Problem: at which share of Nb replaced by Ta does the mean nearest-neighbour distance of Rb2KNb3O9 (P3m1) reach 2.095 Å, within 0.002 Å? We answer this with calculations using r2SCAN in the unnamed code. Runs are possible only at the settings 0, 33.3, 66.7 and 100 %.

Step 1: run at 33.3 %. The value is 2.079 Å. We are below the target. To find the direction, we make a second run at 66.7 %. It yields 2.095 Å. The result agrees with the target 2.095 Å within the tolerance. We stop after two runs.